Task: find the shear strain between [1-100] and [0001] at which the mean nearest-neighbour distance of BN (wurtzite) reaches 1.5542 Å, within 0.0006 Å. Calculations with PBEsol in GPAW 26.7.0 answer this. The available settings are 0, +1.5, +3 and +4.5 %, and nothing in between can be run.

Starting at 0 % yields 1.5586 Å. Already at an end of the range, the first run gave a value that is too high. That leaves settings on one side only. Next is +1.5 %, which gives 1.5543 Å. Here the search ends, since the result is within the tolerance.